This section finds the thickness of a film with (10-10) faces giving AlN (wurtzite) a mean nearest-neighbour distance of 1.8262 Å, within 0.0030 Å, using PBEsol calculations in Quantum ESPRESSO. No runs are provided outside the set 5.4, 8.1, 10.8 and 13.5 Å.

At 13.5 Å, the first calculation yields 1.8514 Å.
After the first run, at a boundary setting, the value exceeded the target. The search continues on the one remaining side with 10.8 Å, which yields 1.8411 Å.
Right direction, insufficient step. Next run at 8.1 Å: 1.8242 Å.
This is within the tolerance, and the search ends.